The aim is a mean nearest-neighbour distance of 2.490 Å (tolerance 0.001 Å) for Si2Ge5Sn (R3m), to be reached by varying the biaxial strain in the (0001) plane. Calculations use PBE in VASP 6.6.1. Calculations are available only at -1.5, -0.75, 0, +0.75 and +1.5 %.

At 0 %, the initial calculation yields 2.484 Å. +0.75 % is chosen next because the value is too low and stretching a crystal usually moves its atoms apart. This run gives 2.490 Å. This value falls inside the tolerance, which concludes the search.